# Locating the biaxial strain in the (010) plane at which HfTi3Si4 (Pmmm) attains a target volume per atom

We determine the biaxial strain in the (010) plane at which the volume per atom of HfTi3Si4 (Pmmm) reaches 15.552 Å³ to within 0.006 Å³, using PBE calculations in Quantum ESPRESSO. Runs are available exclusively at 0, +1.5, +3 and +4.5 %, and no intermediate settings were examined.

Starting at 0 %, we obtain 15.417 Å³. The result to date is too low. It is established that stretching a crystal usually gives it more volume, so the search continues with +1.5 %, for which a value of 15.555 Å³ is obtained. Agreement with 15.552 Å³ is thus achieved within the tolerance, concluding the search after two runs.